The pressure is to be found at which Ti9Nb (P-6m2) has a lattice parameter c of 22.453 Å, within 0.070 Å. Calculations are done with CHGNet 0.3.0 in the chgnet package. Runs can be performed at the following settings only: 0, 5, 10 and 20 GPa.

The search begins at 20 GPa, which gives 22.049 Å. The value so far is too low. Since pressure usually shortens the lattice parameters, 5 GPa was run next. It gave 23.185 Å. A straight line through the last two runs reaches the target at about 14.7 GPa. The nearest available setting, 10 GPa, gives 22.414 Å. With this, the target of 22.453 Å is matched within the tolerance. The search ends here.